Target: a mean nearest-neighbour distance of 2.144 Å (within 0.004 Å) for Ba2TiSnO6 (P4/mmm). The pressure is varied and each setting is calculated with rigid-ion Morse in LAMMPS. Calculations are available only at 0, 2.5, 5 and 10 GPa.

The first run, at 0 GPa, gives 2.173 Å. The value so far is too high. Since pressure usually brings the atoms closer together, the next run uses 2.5 GPa, which gives 2.162 Å. A linear estimate through the last two points gives about 6.6 GPa, so the next run is at 5 GPa. It yields 2.152 Å. Since the last step fell short in the right direction, the search moves on to 10 GPa. The result is 2.134 Å. The target of 2.144 Å lies between the results for 5 GPa and 10 GPa, which are neighbouring settings, but neither result is within the tolerance. The closest is 5 GPa, with 2.152 Å. A straight line between the two results reaches the target at about 7.2 GPa.